GaAs (zinc blende): finding the pressure that gives a chosen density

Which pressure brings the density of GaAs (zinc blende) to 5.14 g/cm³, within 0.01 g/cm³? Calculations with PBE, carried out in VASP, settle this. The settings open to calculation are 0, 1, 2 and 3 GPa.

At 0 GPa, the calculation yields 5.06 g/cm³. The value so far is too low. It is known that pressure raises the density. The next setting is therefore 1 GPa, on the side this points to. It gives 5.14 g/cm³. The result falls within the tolerance around the target. The search is complete after two runs.